We search 10 crystals of three elements for one with a band gap of 2.0 eV within 0.2 eV, calculating the band gap with PBE+D3(BJ) in the unnamed plane-wave code for one candidate at a time.

For each candidate, the volume per atom is known from earlier calculations and appears in the table below.

\begin{tabular}{lrr}
\hline
candidate & structure & volume per atom (Å³) \\
\hline
Zr4HSe8 & P-3m1 & 21.77 \\
BaTiO3 & P4mm & 12.92 \\
GeSb2Te4 & R-3m & 29.91 \\
MgH2O2 & P-3m1 & 7.97 \\
H4C2O & P2\_1/c & 9.06 \\
PCS4 & P6/mmm & 20.64 \\
HgC4F6 & P-1 & 15.43 \\
Ga4Se3S & Pmn2\_1 & 23.82 \\
SrTiO3 & I4/mcm & 11.93 \\
Sn8TeSe7 & Pm & 28.78 \\
\hline
\end{tabular}

The choice follows a trend from earlier results for crystals of three elements: those with a larger volume per atom mostly show a smaller band gap.

1. For H4C2O, the first candidate, we obtain a band gap of 5.5 eV.
2. Being above the target, this points to a crystal with a larger volume per atom, and Ga4Se3S, at 23.82 Å³, yields 1.0 eV.
3. A linear estimate from the last two points suggests a volume per atom near 20.54 Å³. The closest remaining candidate is PCS4, at 20.64 Å³, giving 0.0 eV.
4. For PCS4, the value departs from the target instead of approaching it, so volume per atom only partly guides the choice. We proceed with further candidates. Since the result is too low, the next candidate has a smaller volume per atom. For BaTiO3 (12.92 Å³), we obtain 1.9 eV.

This crystal therefore matches the target of 2.0 eV, and the search stops after four runs.